This section looks for the share of Ga replaced by In that gives AlGa3S6 (R3) a volume per atom of 20.67 Å³, allowing a tolerance of 0.10 Å³. The calculations were carried out with PBEsol in VASP 6.6.1. In practice, runs were possible at the following settings and no others: 0, 33.3, 66.7 and 100 %.

A first run was made at 66.7 %, and the result is 19.56 Å³. This is too low, and one run does not show which way to go, so a second run was made at 33.3 %. It gives 18.65 Å³. The value moved away from the target, so 100 %, on the opposite side, was tried next and gives 20.63 Å³. The result is within the tolerance of the target, so the search finished after three runs.